We searched for the pressure that gave CaZrO3 (cubic perovskite) a volume per atom of 13.770 Å³, within 0.020 Å³. The calculations used PET-OMat-S in UPET. The answer had to come from runs at 0, 1.5, 3 and 4.5 GPa. Those were the only settings allowed.

A first run at 0 GPa came out at 14.157 Å³. The current value was too high. The next step followed from the fact that pressure lowers the volume per atom. We chose 3 GPa. It gave 13.898 Å³. From the last two runs, a straight line gave about 4.5 GPa. We took 4.5 GPa, the closest available. It gave 13.778 Å³. That fell within the tolerance. No further run was needed.

The table below lists all runs in the order they were made.

| pressure (GPa) | volume per atom (Å³) |
|---|---|
| 0 | 14.157 |
| 3 | 13.898 |
| 4.5 | 13.778 |